Setting the lattice parameter b of In6Se7 (P2_1/m) by varying the pressure

The task is to find the pressure at which In6Se7 (P2_1/m) has a lattice parameter b of 3.995 Å, to within 0.003 Å. Each run uses PBEsol in GPAW. Runs can only be done at 0, 1, 2 and 3 GPa. Nothing in between is available.

Starting at 0 GPa, the calculation returns 4.060 Å. So far the result is too high. It is known that pressure usually shortens the lattice parameters. This points to 2 GPa as the next setting, and it gives 4.013 Å. Joining the last two results by a straight line gives about 2.8 GPa for the target. At 3 GPa, the nearest setting, the result is 3.993 Å. The target of 3.995 Å is met within the tolerance, and the search finishes after three runs.